## Zn2CdHg3O6 (P3m1): setting the volume per atom by pressure

Sought here is the pressure that gives Zn2CdHg3O6 (P3m1) a volume per atom of 14.03 Å³ within 0.07 Å³. The values come from PBEsol in Quantum ESPRESSO. At settings other than 0, 3, 6, 9 and 12 GPa, no runs can be done.

First run: 0 GPa, giving 15.02 Å³. Next is 6 GPa, chosen because pressure lowers the volume per atom and the value so far is too high. It gives 14.16 Å³.

Not yet far enough. At 9 GPa, further along, the value is 13.79 Å³. No setting meets the tolerance. The neighbouring settings 6 GPa and 9 GPa bracket the target of 14.03 Å³, but neither result lies close enough. Closest is 6 GPa, at 14.16 Å³. A straight line between the two results reaches the target at about 7.1 GPa.